Among 8 crystals of space group P6_3/mmc, one is sought whose effective hole mass lies within 0.040 mₑ of 0.421 mₑ. Candidates are calculated one after the other, using LDA in SIESTA.

For each candidate, the band gap is known from earlier calculations. The values follow.

| candidate | band gap (eV) |
|---|---|
| ScInS3 | 0.8 |
| RbMgBO3 | 4.3 |
| LiYO2 | 3.4 |
| KMgBO3 | 4.2 |
| Li3Sb | 0.3 |
| LiNbO2 | 1.6 |
| InS | 0.7 |
| NaTaO2 | 1.5 |

Earlier data on crystals of space group P6_3/mmc link the band gap to the effective hole mass. A larger band gap there mostly means a larger effective hole mass. This directs the search. The first candidate is LiNbO2. Its effective hole mass comes out at 0.606 mₑ. Above the target. The search turns to InS, whose band gap is 0.7 eV, a smaller value. Its result is 0.216 mₑ. Linear estimate from the last two results: band gap of about 1.2 eV. Nearest remaining candidate: NaTaO2, at 1.5 eV. Result: 0.606 mₑ. A linear estimate from the last two results gives a band gap of about 1.1 eV. The closest remaining candidate is ScInS3, at 0.8 eV. The result is 0.253 mₑ. Search closed without a match after four runs. The results so far and the search rule put the wanted band gap between 0.8 eV and 1.5 eV. No untried candidate has a band gap in that interval. The closest result was that of ScInS3, at 0.253 mₑ.